Which of 12 crystals that contain gallium has a minimum direct gap of 0.92 eV, within 0.08 eV? The minimum direct gap is calculated with revPBE in SIESTA 5.4.2, one candidate at a time.

Known from earlier calculations, the volume per atom of each candidate is given in the following table.

| candidate | structure | volume per atom (Å³) |
|---|---|---|
| AlGaIn2N4 | P3m1 | 13.922 |
| Ga2InP3 | R3 | 23.529 |
| LuGa3O6 | R3 | 11.328 |
| GaAlN2 | R-3m | 9.300 |
| GaAl3N4 | P-43m | 11.063 |
| YGaN2 | P3m1 | 15.550 |
| Ga3InO6 | R3 | 11.169 |
| Y3GaN4 | P-43m | 17.004 |
| Sc3GaN4 | P-43m | 14.222 |
| Al3Ga2As3P2 | R3m | 23.224 |
| AlGa5N6 | Cm | 11.864 |
| GaBP2 | P-4m2 | 16.363 |

In earlier results for crystals that contain gallium, crystals with a larger volume per atom mostly show a smaller minimum direct gap. That is the rule used here to select candidates.

The first candidate is LuGa3O6, with a minimum direct gap of 2.50 eV.

That is too high, so the next candidate should have a larger volume per atom: Y3GaN4, with 17.004 Å³. It gives 0.48 eV.

Next, a linear estimate from the last two results gives a volume per atom of about 15.768 Å³, so YGaN2 (15.550 Å³) is calculated. It gives 0.97 eV.

Here the search ends, since this is the crystal we wanted.